Take Ga6SbAs3P2 (Cm). Which share of Ga replaced by Al gives it a lattice parameter b of 3.9935 Å, to within 0.0007 Å? We'll find out by running PET-MAD-S 1.6 in UPET. We can't pick any setting we like. We can run at 0, 33.3, 50, 83.3 and 100 %, and only there.

Start with 83.3 %. It comes out at 4.0029 Å.

We're above the target. Which way to move? One run can't say. So we try 50 %, and get 3.9985 Å.

Put a straight line through those two points. The target sits at roughly 12 %. We run 0 %, the nearest setting, and get 3.9936 Å.

3.9936 Å at 0 %. That's close enough to 3.9935 Å, and we stop after three runs.